## Matching a target density within a set of crystals of space group I4/mmm

The task is to pick out, from 10 crystals of space group I4/mmm, one that has a density of 7.7 g/cm³ within 0.2 g/cm³. We calculate the density for a single candidate at a time with LDA, run in SIESTA 5.4.2.

Before calculating anything, we collect the known mean atomic mass of every candidate in a table.

```
candidate    mean atomic mass (u)
AlIn3                          93
WMoO6                          47
CdPb4Se5                      134
WAs2                          111
Cs2MgH2F2                      47
Ca3Cu2Cl2O4                    35
HgPb4Se5                      142
SrAu2Si2                      108
CoNi2Sn6                       99
ZnPb4Se5                      129
```

Earlier work on crystals of space group I4/mmm shows a trend that helps here, since a higher mean atomic mass tends to come with a higher density. Following this trend, we can pick the next candidate more sensibly. A first calculation for SrAu2Si2 gives 9.4 g/cm³. The result is too high. Following our rule, we turn to AlIn3, which has a lower mean atomic mass of 93 u, and obtain 6.7 g/cm³. Estimate by straight line: mean atomic mass ≈ 99 u. Next CoNi2Sn6 (99 u): 8.5 g/cm³. At this point the search has come to an end without a match. Judging from the results so far and the rule that guided the search, the crystal we are looking for should have a mean atomic mass between 93 u and 99 u. However, none of the candidates we have not yet tried falls in that range, so there is nothing left to test. The closest result we obtained was that of CoNi2Sn6, at 8.5 g/cm³, after three runs in total.